For IrSi (Pnma) I wanted the pressure at which the lattice parameter b reaches 3.0874 Å, within 0.0100 Å. I searched for it with MACE-MPA-0 calculations in MACE. The available settings are 0, 2.5, 5, 7.5 and 10 GPa. No runs are possible between or beyond these values.

The search began at 0 GPa, with a result of 3.3110 Å. At this point the result was too high. It is known that pressure usually shortens the lattice parameters, and that told me which side to search on. The next setting was 5 GPa, with a result of 3.1949 Å.

A straight line through the last two runs reaches the target at about 9.6 GPa. The nearest setting available is 10 GPa, and it gave 3.0884 Å. Since this lies within the tolerance, no further runs were needed. The search took three runs in total.